Calculations with PET-OMat-S in UPET 0.3.1 were used to locate the biaxial strain in the (11-20) plane at which the mean nearest-neighbour distance of CoNiPt (P3m1) came to 2.5185 Å, within 0.0010 Å. Only the settings -1.5, 0, +1.5 and +3 % were available for the calculations.

At 0 %, the initial run resulted in 2.5163 Å. The value obtained so far was too low. Since stretching a crystal usually moves its atoms apart, the search moved to +3 %, which gave 2.5301 Å. The target lay between the results at 0 % and +3 %, so the next run was made at +1.5 %, between them. It gave 2.5223 Å. Although the target of 2.5185 Å lay between the results for the neighbouring settings 0 % and +1.5 %, neither was within the tolerance, and the search therefore found no suitable setting. The best result was 2.5163 Å, for 0 %. Interpolating linearly between the two gave an estimate of about +0.5 %.